We look among 10 crystals that contain selenium for one with a refractive index of 2.303, within 0.020. The candidates are calculated one after the other with PBEsol, using VASP. The following table shows the band gap of the candidates, as found in earlier calculations.

```
candidate	band gap (eV)
Zn4SeS3 (P3m1)	1.556
Rb2CdSe2O6 (R-3m)	3.787
AlGaSe3 (Cc)	1.451
CaMg3Se4 (Pm-3m)	1.477
Mg4TeSe3 (P-43m)	2.016
Mg3Se2S (I-4m2)	2.663
LaSeF (P6_3/mmc)	1.560
AlAgSeS (I2_12_12_1)	1.482
Na2In2SeS3 (Cm)	1.395
Zn3CdSeS3 (R3m)	1.428
```

Since earlier results for crystals that contain selenium show the refractive index mostly to be lower when the band gap is larger, the candidates are chosen with this in mind.

The first candidate is CaMg3Se4, whose refractive index comes out as 2.583.

That is too high, so the next candidate is a crystal with a larger band gap: Mg3Se2S, whose band gap is 2.663 eV. It gives 2.131.

From the last two results, a straight line suggests a band gap of about 2.212 eV. The remaining candidate closest to this is Mg4TeSe3 (2.016 eV), giving 2.236.

The last two results, taken on a straight line, point to a band gap of about 1.603 eV. We therefore take LaSeF, whose band gap of 1.560 eV is nearest, and obtain 2.560.

This brings the search to a close after four runs. The target was 2.303, and the results indicate that the wanted crystal should have a band gap between 1.560 eV and 2.016 eV. Since no untried candidate lies between these values, nothing further is computed. The best approach came from Mg4TeSe3, at 2.236.